### Finding the strain along [100] under uniaxial stress that gives CoIrSiGe (P2_1) a chosen transverse strain

We want to find the strain along [100] under uniaxial stress at which the transverse strain of CoIrSiGe (P2_1) comes to -0.340 %, to within 0.050 %, and use PET-OMat-S calculations in UPET for this purpose. The calculations can only be run at the following settings: -1.5, -0.75, +0.75 and +1.5 %.

A first calculation at -1.5 % yields 0.543 %. As a crystal that is stretched in one direction usually shrinks across it, and the present value is too high, the search moves towards -0.75 %. With this setting we obtain 0.265 %. Drawing a straight line through the last two results, we expect the target near +0.88 %. We run the closest available setting, +0.75 %, and obtain -0.238 %. We continue in the same direction to +1.5 %, since the last step did not go far enough, and obtain -0.480 %. The settings +0.75 % and +1.5 % are neighbours in the available range, and the target of -0.340 % lies between their results, yet neither result falls within the tolerance. The closer of the two is +0.75 %, with -0.238 %. A straight line between the two results reaches the target at about +1.07 %.